Aim: find the share of S replaced by Te at which ZrSO (P2_13) has a bulk modulus of 112.4 GPa, within 0.7 GPa, using PBE in the unnamed plane-wave code. Settings are limited to 0, 25, 50, 75 and 100 %.

First run at 100 %: 109.6 GPa.

The opening run took the outermost setting and fell short of the target. This leaves a single direction open. Moving to 50 % gives 112.7 GPa.

That is close enough to the target of 112.4 GPa, and the search stops after two runs.